The question is which of 13 point defects in crystals that contain copper reaches a substitution energy of 2.364 eV, within 0.100 eV. Each candidate is calculated in turn, with r2SCAN+D3(BJ)-ATM in the unnamed code.

The candidates and their change in volume per atom, as known from earlier calculations, are as follows.

```json
[
  {"candidate": "MgCu2SiS4", "crystal structure": "Pmn2_1", "defect": "Sb-doped, cell of 32 atoms", "change in volume (%)": 3.24},
  {"candidate": "Cu3PSe4", "crystal structure": "I-42m", "defect": "Ge-doped, cell of 32 atoms", "change in volume (%)": 0.79},
  {"candidate": "ZnCu2SiS4", "crystal structure": "Pmn2_1", "defect": "Sb-doped, cell of 32 atoms", "change in volume (%)": 3.29},
  {"candidate": "CuAsS", "crystal structure": "Pnma", "defect": "Cl-doped, cell of 24 atoms", "change in volume (%)": 1.76},
  {"candidate": "CdCu2GeS4", "crystal structure": "Pmn2_1", "defect": "As-doped, cell of 32 atoms", "change in volume (%)": 0.92},
  {"candidate": "Ga2CuAgTe2Se2", "crystal structure": "C2", "defect": "Sb-doped, cell of 40 atoms", "change in volume (%)": -0.11},
  {"candidate": "CaCuAs", "crystal structure": "P6_3/mmc", "defect": "Te-doped, cell of 24 atoms", "change in volume (%)": 2.73},
  {"candidate": "GaCuSeS", "crystal structure": "Cc", "defect": "I-doped, +0.75% biaxial strain in the (001) plane, cell of 32 atoms", "change in volume (%)": 3.09},
  {"candidate": "ThCu2Si2", "crystal structure": "I4/mmm", "defect": "Sr-doped, cell of 25 atoms", "change in volume (%)": 0.59},
  {"candidate": "CuAgHgSiSe4", "crystal structure": "I-4", "defect": "Ga-doped, cell of 32 atoms", "change in volume (%)": -0.52},
  {"candidate": "ZnCu2SiTe4", "crystal structure": "I-42m", "defect": "S-doped, cell of 32 atoms", "change in volume (%)": -2.29},
  {"candidate": "Cu2ZnSnSe4", "crystal structure": "I-4", "defect": "Re-doped, cell of 40 atoms", "change in volume (%)": -1.37},
  {"candidate": "InCuTe2", "crystal structure": "I-42d", "defect": "Zn-doped, cell of 32 atoms", "change in volume (%)": 1.65}
]
```

Earlier results for point defects in crystals that contain copper show a trend. Those with a larger change in volume per atom mostly have a higher substitution energy. This guides the choice of candidates. The first candidate, Zn-doped InCuTe2, gives 0.290 eV. Too low. So the next candidate has a larger change in volume per atom. This is Sb-doped ZnCu2SiS4, at 3.29 %. Result: 2.706 eV. A straight line through the last two results puts the target at a change in volume per atom of about 3.06 %. Of the candidates left, I-doped GaCuSeS comes nearest with 3.09 %, and it gives 2.358 eV. This crystal meets the target. The search is complete.